**Identifying a candidate with the required minimum direct gap among crystals that contain silicon**

Among 12 crystals that contain silicon, one is sought whose minimum direct gap equals 4.619 eV to within 0.100 eV. Calculations with LDA in GPAW 26.7.0 are made for a single candidate at a time. Prior to these calculations, all structures had been relaxed using PBE.

The search is guided by the mean atomic mass, which is already known for all candidates:

```
candidate         mean atomic mass (u)
Si2GeO6 (C2)                     24.98
YTaSi2O8 (I-4m2)                 37.83
Si2SnCO8 (C2)                    26.24
Si7SnC8 (P3m1)                   25.71
SiO2 (Cc)                        20.03
Si3Ge3N8 (P-6)                   29.59
SiO2 (C2)                        20.03
Si2SnC3 (P3m1)                   35.15
ZrSiC2 (P6_3mc)                  35.83
LuScSi2O7 (C2)                   35.28
Zr2SiGeO8 (R3m)                  34.26
SiGe2SnO8 (P3)                   35.00
```

The choice is guided by earlier results for crystals that contain silicon, in which a higher mean atomic mass usually accompanies a smaller minimum direct gap.

Starting with YTaSi2O8 gives a minimum direct gap of 3.383 eV.

Since the result is below the target, Zr2SiGeO8 is chosen next for its lower mean atomic mass of 34.26 u. Its result is 4.504 eV.

The result lies below the target. The next choice, Si3Ge3N8, has a lower mean atomic mass of 29.59 u and gives 2.994 eV.

The result for Si3Ge3N8 moved away from the target, against the rule of thumb, so the mean atomic mass is evidently not the only factor. The search continues. With the value below the target, a candidate with a lower mean atomic mass is needed, and SiO2 (C2) (20.03 u) gives 5.564 eV.

Drawing a straight line through the two latest results gives a mean atomic mass of about 23.55 u. Si2GeO6, with 24.98 u, is the nearest of those remaining and gives 4.622 eV.

This crystal is therefore the one being looked for.